# Finding the pressure that gives ScInO3 (P6_3/mmc) its target band gap

This memo tracks a search: for ScInO3 (P6_3/mmc), what pressure brings the band gap to 2.09 eV within 0.01 eV? Each run uses LDA in SIESTA. All structures used here come from an earlier relaxation with PBEsol. We can run the calculations at 0, 1.5, 3, 4.5 and 6 GPa and at no other settings.

The first run, at 0 GPa, gives 2.05 eV.

Too low at the very first setting, which was already at the edge of the range. So the search can only continue on one side, and 3 GPa is the next stop. It returns 2.13 eV.

A linear estimate from the last two points puts the target near 1.5 GPa, so we run the closest setting, 1.5 GPa, and get 2.09 eV.

Good enough: it is inside the tolerance band around 2.09 eV, so no further runs are needed.